Biaxial strain in the (001) plane and the mean nearest-neighbour distance of Ga4Sb3As (Cm): locating a target value

The task is to find the biaxial strain in the (001) plane at which Ga4Sb3As (Cm) has a mean nearest-neighbour distance of 2.599 Å. A deviation of 0.002 Å is allowed. Each run is a calculation with PBE, done in GPAW. The allowed settings are -1, 0, +1 and +2 %. We cannot run a calculation at any other setting.

First, a run at +2 %. This gives 2.619 Å. The value so far is too high. We know that stretching a crystal usually moves its atoms apart. So the next setting is +1 %, on the side this points to. It gives 2.609 Å.

By a linear estimate, the target is reached at about 0.0 %. We take 0 %, the nearest setting. The run gives 2.599 Å. This meets the target of 2.599 Å within the tolerance. The search took three runs.

All runs so far are collected in the following table, in order.

```
strain (%)  mean nearest-neighbour distance (Å)
2                                         2.619
1                                         2.609
0                                         2.599
```